Locating the biaxial strain in the (0001) plane at which BaSrTi2O6 (R3m) attains a given volume per atom

Calculations with PBEsol in Quantum ESPRESSO 7.5 are used to locate the biaxial strain in the (0001) plane at which the volume per atom of BaSrTi2O6 (R3m) reaches 12.63 Å³ to within 0.04 Å³. Runs are limited to -2, -1, 0, +1 and +2 %, and no intermediate settings are available.

The first run, at 0 %, gives 12.30 Å³. Physically, stretching a crystal usually gives it more volume. As the value so far is too low, the next run was made with +2 %, which yields 12.70 Å³. The target is bracketed by the runs at 0 % and +2 %. A calculation at +1 %, in between, yields 12.50 Å³. No setting meets the tolerance. The target of 12.63 Å³ lies between the results for the neighbouring settings +1 % and +2 %, but neither is close enough. The closer of the two is +2 %, with 12.70 Å³, and a straight line between the two results reaches the target at about +1.7 %.